The question is which of 11 crystals of space group R3m has a band gap of 1.83 eV, within 0.08 eV. The band gap is calculated for one candidate at a time with TASK in VASP. These calculations start from structures that had already been relaxed with PBEsol.

The mean atomic mass, known beforehand for all candidates, is given in the table below.

```
candidate	mean atomic mass (u)
ZnSn4Te4Se	113.0
Al2GaInN4	36.8
Tl3SbSe3	138.8
Cd5Te2Se2S	100.7
AgBiTe2	143.0
Zn5Te2Se2S	77.2
Tl3BiSe3	151.3
Tl3AsSe3	132.1
Al2GaInP4	45.3
Hg5Te2Se2S	144.8
ZnPb4Te4Se	148.4
```

In earlier results for crystals of space group R3m, those with a higher mean atomic mass have mostly had a smaller band gap, and this guides the choice here.

1. The first candidate is Hg5Te2Se2S, and its band gap comes out at 0.00 eV.
2. That is too low, so the next candidate should have a mean atomic mass that is lower: Al2GaInP4, with 45.3 u. It gives 2.01 eV.
3. As the result lies above the target, the search continues with Cd5Te2Se2S, where the mean atomic mass is higher at 100.7 u, and obtains 1.39 eV.
4. Being too low, this calls for a candidate with a mean atomic mass that is lower. Zn5Te2Se2S, at 77.2 u, gives 1.84 eV.

Since this meets the target value 1.83 eV, the search is finished.